We want to find the pressure at which SrZn2Sb2 (P-3m1) attains a volume per atom of 25.8 Å³, to within 0.2 Å³. This is done with a series of calculations using PBEsol in the unnamed plane-wave code. Runs can be made at 0, 2, 4, 6 and 8 GPa, but not at values in between or beyond these.

A first calculation at 0 GPa returns 26.4 Å³. The result up to this point is too high. It is known that pressure lowers the volume per atom, so the setting has to be shifted accordingly, and with 2 GPa the calculation gives 25.4 Å³. Although the target of 25.8 Å³ lies between the results for 0 GPa and 2 GPa, which are neighbours among the available settings, neither result is within the tolerance, so no setting meets the requirement. The nearest is 2 GPa, giving 25.4 Å³. Interpolating linearly between the two suggests that the target would be reached at roughly 1.2 GPa.